# Tuning Si5GeN8 (I-4) to a set density through the biaxial strain in the (110) plane

The density of Si5GeN8 (I-4) depends on the biaxial strain in the (110) plane. Which biaxial strain in the (110) plane gives 3.850 g/cm³, within 0.010 g/cm³? PBEsol calculations in VASP are used to find out. Runs are available only at -2, -1, 0, +1 and +2 %.

Run 1 at 0 % gives 3.903 g/cm³. Current value: too high. It is known that stretching a crystal usually lowers its density. That points to +2 %, which gives 3.796 g/cm³. A linear estimate from the last two runs puts the target at about +1.0 %. The next run is at +1 %, the nearest setting. Result: 3.849 g/cm³. This meets the target of 3.850 g/cm³. No further runs.